### Search of crystals of space group P-4m2 for a wanted Young's modulus

It was to be found which of 9 crystals of space group P-4m2 reaches a Young's modulus of 91.02 GPa, within 2.00 GPa. For this, the candidates were calculated one at a time with PBEsol+D3(BJ), using SIESTA. The table below gives the mean nearest-neighbour distance for each candidate, as obtained in earlier calculations.

```
candidate  mean nearest-neighbour distance (Å)
HgCdSe2                                 2.6075
In2AsP                                  2.5683
MgCdSe2                                 2.5793
Ga2AsP                                  2.3839
MgCdS2                                  2.4585
CdZnS2                                  2.3728
MgZnO2                                  1.9674
ZnHgSe2                                 2.4993
MgCdTe2                                 2.7738
```

Among crystals of space group P-4m2, earlier results indicate that the Young's modulus is mostly lower where the mean nearest-neighbour distance is larger. This served as a guide in the search.

The first calculation was done for MgCdSe2 and gave a Young's modulus of 37.75 GPa. To bring the result up, CdZnS2 was taken next, as its mean nearest-neighbour distance of 2.3728 Å is smaller. It gave 64.68 GPa. Too low, so the search moved to a smaller mean nearest-neighbour distance, choosing MgZnO2 at 1.9674 Å. It gave 89.68 GPa. With this value the target of 91.02 GPa is reached within the tolerance, and this crystal was taken as the answer after three runs.